**Finding the share of Cd replaced by Zn that gives Cd4Te2SeS (Pmm2) the wanted volume per atom**

For Cd4Te2SeS (Pmm2), we want the share of Cd replaced by Zn at which its volume per atom equals 25.7 Å³ within 0.3 Å³. Runs with PBE in CP2K 2026.2 settle this. Calculations were possible only at 0, 25, 50, 75 and 100 %.

The search begins at 50 %, with a result of 28.9 Å³.

The value is above the target. With only one run we cannot tell which direction helps, so we try 0 % as well, which gives 32.4 Å³.

Going by a straight line through the last two runs, the target lies at about 96 %. So the next run is at 100 %, the nearest possible setting, which gives 25.8 Å³.

That meets the target: at 100 % the value is 25.8 Å³, after three runs in total.

For reference, every run from this section is collected in the following table, in the order it was carried out.

```
share replaced (%)  volume per atom (Å³)
50                                  28.9
0                                   32.4
100                                 25.8
```